**GaAlN2 (Pmn2_1): steering its volume per atom with the biaxial strain in the (100) plane**

At which biaxial strain in the (100) plane does the volume per atom of GaAlN2 (Pmn2_1) reach 10.71 Å³, to within 0.05 Å³? Calculations with MACE-MPA-0 in MACE answer the question. The available runs cover -3, -1.5, 0, +1.5 and +3 % and nothing in between.

At 0 %, the first calculation yields 11.18 Å³. It is known that stretching a crystal usually gives it more volume. With the current value too high, the search moves to -3 % and obtains 10.74 Å³. With the target reached within the tolerance, no further runs are needed. In total the search took two runs.